Among 11 crystals that contain rubidium, we look for one with a volume per atom of 41.42 Å³ within 1.00 Å³, calculating the volume per atom with optB88-vdW in CP2K 2026.2 for one candidate at a time. For all candidates, the mean atomic mass is known in advance, as the following table shows.

| candidate | structure | mean atomic mass (u) |
|---|---|---|
| Rb3Sr | Cu3Au type | 86.0 |
| CsRbICl | P4mm | 95.2 |
| Rb2O | antifluorite | 62.3 |
| RbBiS2 | R-3m | 89.6 |
| Rb4IBr3 | Pm-3m | 88.6 |
| Rb2S | antifluorite | 67.7 |
| RbBr | rock salt | 82.7 |
| RbLuO2 | R-3m | 73.1 |
| CsRbNaYCl6 | F-43m | 54.3 |
| CsRbH2 | P4/mmm | 55.1 |
| CsRbHf2Cu2N4 | I-42m | 75.8 |

For crystals that contain rubidium, earlier results link a higher mean atomic mass to a mostly larger volume per atom, and the search relies on this link.

For the first candidate, Rb3Sr, the calculation yields 78.46 Å³. This is too high, so we turn to a crystal with a lower mean atomic mass: CsRbNaYCl6, with 54.3 u, which gives 30.26 Å³. The last two results, joined by a straight line, point to a mean atomic mass of about 61.6 u. Among the candidates left, Rb2O with 62.3 u is nearest, and its result is 25.98 Å³. The result for Rb2O moves away from the target, against the rule of thumb, so the mean atomic mass does not decide the matter on its own. To bring the result up, we take a crystal with a higher mean atomic mass, namely CsRbHf2Cu2N4 at 75.8 u. Its result is 19.13 Å³. Contrary to the rule of thumb, CsRbHf2Cu2N4 takes the result further from the target, which shows that the mean atomic mass is not all that counts. We continue with RbBr, whose mean atomic mass is higher at 82.7 u, because the last result is too low. This yields 40.85 Å³. This crystal is the one the search looks for, so it ends here.